Among 13 crystals that contain hafnium, I looked for one with an elastic constant C13 of 151.35 GPa to within 6.00 GPa, running CHGNet 0.3.0 in the chgnet package on one candidate after the other.

The volume per atom of each candidate is already known from earlier calculations:

| candidate | structure | volume per atom (Å³) |
|---|---|---|
| Hf2AgSbO6 | R3 | 15.2 |
| BaHfSO2 | P4/mmm | 18.4 |
| ZrHfGeO6 | P3m1 | 10.6 |
| HfO2 | rutile | 12.7 |
| Sr3HfVO7 | I4mm | 14.1 |
| Hf2TiNbO8 | P-42m | 10.9 |
| HfO2 | P4_2/mnm | 12.7 |
| Sr3Zr2HfO9 | P4/mmm | 14.6 |
| Sr2HfMnO6 | P4/mmm | 13.0 |
| HfGeO4 | I-4m2 | 12.6 |
| HfNiO3 | R-3 | 11.5 |
| HfGeO4 | R-3m | 10.2 |
| Sr3HfNb2O9 | P4/mmm | 13.9 |

Earlier results for crystals that contain hafnium show that those with a larger volume per atom mostly have a lower elastic constant C13. That guides the choice of the next candidate.

The first candidate is HfGeO4 (R-3m), with an elastic constant C13 of 234.03 GPa. To bring the value down, the next candidate has a larger volume per atom: Sr2HfMnO6 (13.0 Å³). The result is 72.32 GPa. Linearly, the last two results point to a volume per atom near 11.6 Å³. The next candidate is HfNiO3, whose volume per atom of 11.5 Å³ is nearest, and it gives 89.49 GPa. The last result lies below the target. Going to a smaller volume per atom, the choice is ZrHfGeO6 with 10.6 Å³, giving 219.62 GPa. From the last two results, the linear estimate is a volume per atom of about 11.1 Å³. Among those left, Hf2TiNbO8 is nearest with 10.9 Å³. It gives 152.13 GPa. That matches the target within the tolerance, so the search stops with this crystal.